The question taken up next concerns ZrSi2O6 (C222): which pressure gives it a density of 2.545 g/cm³, to within 0.007 g/cm³? It is settled by calculations with rigid-ion Morse in LAMMPS 22 Jul 2025. Calculations are available at 0, 1.5, 3, 4.5 and 6 GPa and at no other settings.

We begin at 0 GPa, where the calculation yields 2.532 g/cm³.

The value so far is too low. Since pressure raises the density, the next setting is 3 GPa, which gives 2.606 g/cm³.

Since the results at 0 GPa and 3 GPa bracket the target, 1.5 GPa, which lies between them, is tried next, giving 2.568 g/cm³.

Between 0 GPa and 1.5 GPa, two adjacent settings, the target of 2.545 g/cm³ is passed, but both results miss it by more than the tolerance. Of these, 0 GPa comes nearest, at 2.532 g/cm³. Linear interpolation places the target at about 0.5 GPa.